## Finding the right density among crystals that contain oxygen

Task: among 9 crystals that contain oxygen, find one with a density of 5.89 g/cm³ to within 0.06 g/cm³. Candidates are calculated one after another with MACE-MPA-0 in MACE.

Here is the mean atomic mass for every candidate, known before the search:

```
candidate           mean atomic mass (u)
Al2O3 (C2/c)                       20.39
BaCaScTaO6 (F-43m)                 49.93
YInO3 (R3c)                        50.34
YScAl2O6 (R32)                     28.38
CdGe2SnO7 (C2)                     44.40
Ta6O (C2/m)                       157.39
TiNbV2O8 (C2/m)                    30.89
ZrTiO4 (Cmmm)                      33.85
NaSr2BrO6 (Fm-3m)                  37.41
```

Among crystals that contain oxygen, a higher mean atomic mass mostly goes with a higher density in earlier results. We use that to guide the choice.

The first run is CdGe2SnO7, giving 5.50 g/cm³.

Below target. Next is YInO3, with a higher mean atomic mass (50.34 u). Result: 5.92 g/cm³.

This one fits 5.89 g/cm³ within the tolerance, so the search ends here after two runs.